The task is to find the share of Pb replaced by Ge at which PbSe (rock salt) has a transverse speed of sound of 1.74 km/s, within 0.04 km/s. The calculations use PET-OMAD-S in UPET. Runs are possible only at 0, 25, 50, 75 and 100 %.

At 0 %, the first calculation gives 1.61 km/s.

The first run used an end setting. Its result is too low. So the remaining candidates all lie on one side. The run at 25 % comes next. It yields 1.73 km/s.

This matches the target of 1.74 km/s within the tolerance. The search stops here.